**The mean nearest-neighbour distance of MgTi2O5 (Cmcm) as a function of biaxial strain in the (001) plane**

Using rigid-ion Morse in LAMMPS, we look for the biaxial strain in the (001) plane at which MgTi2O5 (Cmcm) reaches a mean nearest-neighbour distance of 1.9203 Å, allowing a deviation of 0.0020 Å. The calculations can only be run at the following settings: 0, +1, +2 and +3 %.

At +2 %, the starting point, the result is 1.9083 Å.

Our current result is too low. We know from physics that stretching a crystal usually moves its atoms apart. This points to +3 % as the next setting, and the calculation gives 1.9196 Å. The result therefore meets the target of 1.9203 Å within the tolerance, and we end the search.